The task is to find the strain along [111] under uniaxial stress at which Li3Sb (Fm-3m) has a minimum direct gap of 3.053 eV, within 0.001 eV, using HSE06@PBE calculations in GPAW. These values rest on structures that had already been relaxed with a different method, r2SCAN. The calculations can only be run at a fixed set of settings: -1, -0.5, 0, +0.5 and +1 %.

At 0 %, the starting point, the result is 3.042 eV. Too low, then. To learn which way the value moves, a second calculation at −0.5 % follows, and it yields 3.053 eV. That is within the tolerance, so the search ends after two runs.